The question here is which pressure gives Nb2C (CdI2 type) a volume per atom of 13.468 Å³, within 0.030 Å³. We calculate the volume per atom with PBEsol, using VASP 6.6.1. We can only run the calculations at 0, 3, 6 and 12 GPa.

The first run, at 0 GPa, gives 13.794 Å³.

The current value is too high, and pressure lowers the volume per atom. The next setting is therefore 6 GPa. It returns 13.463 Å³.

The search stops here, with two runs in total, because this value matches 13.468 Å³ closely enough.

An interpolation between the runs gives about 5.91 GPa as the setting for exactly 13.468 Å³.